## Selecting from crystals that contain manganese by maximum atomic spin moment

Among 16 crystals that contain manganese, a crystal with a maximum atomic spin moment of 2.17 μB, within 0.09 μB, is sought. Candidates are calculated one after another with PBE, using Quantum ESPRESSO.

The volume per atom of each candidate is known from earlier calculations and is listed below.

```
candidate,volume per atom (Å³)
MnAu4 (I4/m),17.27
MnCuSe2 (R-3m),18.04
MnCrS2 (Imm2),15.62
Cs2MnAuCl6 (P-3m1),30.28
MnCu2SnS4 (I-42m),20.72
MnCrO4 (Cmmm),9.50
Mn2ZnAl4Ni (Pmmm),13.37
RbMnF3 (cubic perovskite),15.90
TiMnO3 (R-3),10.98
LiMnF4 (I4_1/amd),11.76
CaMn2Pb2 (I4/mmm),25.51
Mn2TeSe (P3m1),29.14
CaMnSi (P4/nmm),20.03
MnS2 (Pnnm),14.21
Li4MnCuO4 (P2/m),9.83
MnWF6 (R-3),16.48
```

Earlier results show a trend for crystals that contain manganese: those with a larger volume per atom mostly have a larger maximum atomic spin moment. Candidates are chosen with this in mind. For TiMnO3, the first candidate, the result is 3.93 μB. To bring the result down, a candidate with a smaller volume per atom is needed. The next calculation is for MnCrO4, with a volume per atom of 9.50 Å³, and gives 2.23 μB. With this result inside the tolerance, the search identifies this crystal as the one sought.